The band gap of SnPbO3 (Amm2) as a function of biaxial strain in the (010) plane

We determine the biaxial strain in the (010) plane at which the band gap of SnPbO3 (Amm2) reaches 2.117 eV, within 0.020 eV, using HSE06 calculations in VASP 6.6.1. The calculations start from structures previously relaxed with PBE. Calculations are available only at 0, +0.75, +1.5 and +2.25 %.

Starting at +2.25 %, we obtain 1.905 eV.

Because the first run, at the end of the range, produced a value below the target, the search continued on the only side left. The run at +0.75 % gave 2.210 eV.

The linear estimate from the last two runs places the target near +1.21 %. We run at +1.5 %, the closest available setting, and obtain 2.115 eV.

The target of 2.117 eV is thus met within the tolerance, and the search stops here.